### MoSe2 (R3m): the biaxial strain in the (0001) plane for a given volume per atom

The task is to find the biaxial strain in the (0001) plane at which MoSe2 (R3m) has a volume per atom of 20.744 Å³, within 0.020 Å³. The calculations use rev-vdW-DF2 in VASP. Runs are possible only at -0.5, 0, +0.5 and +1 %.

The first run, at 0 %, gives 20.473 Å³.

So far the value is too low. It is known that stretching a crystal usually gives it more volume. This points to +0.5 % as the next setting. The result is 20.608 Å³.

A straight line through the last two runs reaches the target near +1.00 %. The nearest available setting is +1 %, which gives 20.742 Å³.

The result is close enough to the target. No further runs are needed.

The runs, in the order in which they were made, are as follows.

| strain (%) | volume per atom (Å³) |
|---|---|
| 0 | 20.473 |
| 0.5 | 20.608 |
| 1 | 20.742 |